### Setting the volume per atom of AlN (rock salt) by variation of biaxial strain in the (001) plane

For AlN (rock salt), the biaxial strain in the (001) plane was sought at which the volume per atom equalled 8.45 Å³ to within 0.01 Å³. The volume per atom was calculated with vdW-DF3-opt1 using Quantum ESPRESSO. The calculations were restricted to -0.5, 0, +0.5 and +1 %, and no other settings were available.

At 0 %, the initial calculation yielded 8.34 Å³.

The current value was too low, and because stretching a crystal usually gives it more volume, the search turned to the side this implied. At +1 % the result was 8.45 Å³. This value satisfied the tolerance set for the target, and the search finished after two runs in total.